This section searches 15 crystals of space group Fmm2 for a mean nearest-neighbour distance of 2.582 Å, with a tolerance of 0.020 Å. The mean nearest-neighbour distance of each candidate is computed in turn with GPAW at the PBE level. Each candidate is listed below with its known mean atomic mass.

```
candidate    mean atomic mass (u)
Ga3TlAu2                   134.58
Ta10Si3Ge3                 131.98
V5W3Ge                      97.65
Zn2Cd2TeSe3                 90.01
VCo2MoSi2                   53.49
Al2Ga2AsP3                  45.16
Al2Ga2SbAs3                 67.49
Si2Ge3Pb2C                  87.56
Al2Ga2Sb3As                 79.20
GaTl3Au2                   179.47
Hf2Si2Ge3C                  80.38
W3GeSn5                    135.30
MnCoNi2B2                   42.15
W3Si4Ge2                    89.90
CdRh2Ge3                    89.35
```

The choice was guided by earlier results for crystals of space group Fmm2, in which a higher mean atomic mass mostly comes with a larger mean nearest-neighbour distance.

For the first candidate, Ta10Si3Ge3, the result is 2.641 Å.

Because the result is too high, Zn2Cd2TeSe3 is calculated next, as its mean atomic mass of 90.01 u is lower. It gives 2.568 Å.

This is the crystal being searched for, and the search ends after two runs.